This search covers 10 crystals that contain tin, and the aim is an effective hole mass of 2.7 mₑ within 0.1 mₑ. Candidates are calculated one by one with rVV10 in the unnamed plane-wave code.

Earlier calculations give the minimum direct gap of each candidate, as listed below.

\begin{tabular}{lr}
\hline
candidate & minimum direct gap (eV) \\
\hline
PtSn2Se3S3 (Cm) & 0.925 \\
SnPbBr4 (P4/nmm) & 1.575 \\
Sn2S3 (Pnma) & 0.563 \\
ZrSn3S8 (P-3m1) & 1.352 \\
Hf3SnS8 (P-3m1) & 1.609 \\
GeSnPb2F8 (P4mm) & 3.425 \\
Pt2Sn2Se5S3 (Pm) & 0.929 \\
SnPS3 (Pc) & 1.992 \\
SnPb2I6 (P-3m1) & 1.781 \\
SnH20Se2C8Cl4 (P2\_1/c) & 2.258 \\
\hline
\end{tabular}

Among crystals that contain tin, a larger minimum direct gap has mostly gone with a larger effective hole mass in earlier results. The choice of candidates follows this trend. First in line is Sn2S3, whose effective hole mass is 0.8 mₑ. This is too low, so a crystal with a larger minimum direct gap is next: SnPS3, with 1.992 eV. It gives 0.7 mₑ. With SnPS3, the result moves away from the target, so the minimum direct gap cannot be all that matters. The search proceeds. Since the result is below the target, the next candidate has a larger minimum direct gap. The choice is GeSnPb2F8 (3.425 eV), which gives 3.4 mₑ. The value lies above the target, so the search turns to a smaller minimum direct gap and takes SnH20Se2C8Cl4, at 2.258 eV. This gives 2.8 mₑ. Thus the crystal being looked for is found after four runs.